Using r2SCAN in the unnamed plane-wave code, we look for the pressure at which Cs2InCuI6 (Fm-3m) reaches a maximum zone-centre phonon frequency without LO shift of 134 cm⁻¹, allowing a deviation of 2 cm⁻¹. We cannot choose the setting freely, because runs are possible only at 0, 1, 2 and 4 GPa.

A first calculation at 0 GPa yields 123 cm⁻¹. Since the first run, made at the end of the range, gave a value that was too low, every setting that could raise it lies on the same side. We take 1 GPa next and find 133 cm⁻¹. This is within the tolerance of the target, so the search ends here.